It was to be determined at which pressure the mean nearest-neighbour distance of Al2Ga3Sb2As3 (I-4m2) comes to 2.45 Å within 0.01 Å. Calculations were performed with SIESTA at the PBEsol level. Runs are available at 0, 1.5, 3 and 6 GPa only.

The starting point was 0 GPa, for which 2.53 Å was found. A value that is too high has been obtained up to this point. Since pressure usually brings the atoms closer together, the setting 3 GPa is selected next, and the result is 2.49 Å. Drawing a straight line through the last two points yields about 6.0 GPa for the target. The next run was therefore performed at 6 GPa, giving 2.46 Å. This lies within the tolerance, and the search is ended.